This memo tracks a search through 13 crystals of three elements for a maximum zone-centre phonon frequency without LO shift of 355 cm⁻¹, within 20 cm⁻¹. Each candidate is run separately with SevenNet-l3i5 in SevenNet.

We already have the mean atomic mass for all candidates, as shown in the table.

| candidate | mean atomic mass (u) |
|---|---|
| MgZnNi (Imma) | 49.46 |
| Mn2FeNi (P2/m) | 56.10 |
| Ta2NbP3 (P-62m) | 91.29 |
| Al2Ni9Ge (P4/mmm) | 54.57 |
| ZnSnO3 (R-3) | 46.42 |
| CuGeO2 (Cmc2_1) | 42.04 |
| HgPtSi (half-Heusler) | 141.25 |
| Ag3Au3Sn2 (R3m) | 143.99 |
| ScIn3O6 (R3) | 48.54 |
| GaCo2As (P2_1) | 65.63 |
| CdNi2Si (P6_3/mmc) | 64.47 |
| Co3IrSi4 (R3) | 60.17 |
| WMo3Si8 (Immm) | 58.03 |

Within crystals of three elements, the maximum zone-centre phonon frequency without LO shift is mostly lower when the mean atomic mass is higher, based on earlier results. We lean on that here.

Starting with ZnSnO3, we get a maximum zone-centre phonon frequency without LO shift of 588 cm⁻¹. Since the value is too high, we try Ta2NbP3, which has a higher mean atomic mass of 91.29 u. Result: 362 cm⁻¹. That matches the target of 355 cm⁻¹, and the search ends with this crystal.